Finding the strain along [100] under uniaxial stress at which ZnIn2O4 (Pnma) reaches a target transverse strain

Target: a transverse strain of -1.069 % ± 0.100 % for ZnIn2O4 (Pnma). Runs with PBEsol in VASP 6.6.1 vary the strain along [100] under uniaxial stress until the target is met. Runs are possible only at -2.4, -1.2, +1.2 and +2.4 %.

The first try uses -2.4 % and yields 1.092 %. Because a crystal that is stretched in one direction usually shrinks across it, a value that is too high calls for a step toward +1.2 %. That run yields -0.512 %. The last two runs, joined by a straight line, point to about +2.5 %. The next run, at +2.4 %, the nearest available setting, gives -1.036 %. With this result inside the tolerance, the search ends. It takes three runs in all.